To find the biaxial strain in the (10-10) plane at which the volume per atom of AlNiCu (P3m1) comes to 12.35 Å³, give or take 0.02 Å³, I did a series of PBEsol runs in VASP. I have 0, +1.2, +2.4 and +3.6 % to choose from when setting up runs, and nothing in between.

At +1.2 % the result is 12.21 Å³.

The result so far is too low. Since stretching a crystal usually gives it more volume, I moved to +2.4 %, which gives 12.36 Å³. This meets the target of 12.35 Å³ within the tolerance, and I stopped after two runs.